# Pressure as a route to a target volume per atom in CaHfO3 (cubic perovskite)

Which pressure gives CaHfO3 (cubic perovskite) a volume per atom of 13.388 Å³, within 0.040 Å³, is determined here by calculations with PBEsol in VASP. Runs could be performed at 0, 3, 6, 9 and 12 GPa and at no other settings.

A first calculation at 6 GPa gives 12.991 Å³. The value so far was too low. Since pressure lowers the volume per atom, the next run moved to 0 GPa, which gave 13.406 Å³.

That result is within the tolerance, and no further runs were needed. Between the runs, interpolation gives about 0.26 GPa as the point where 13.388 Å³ is reached exactly.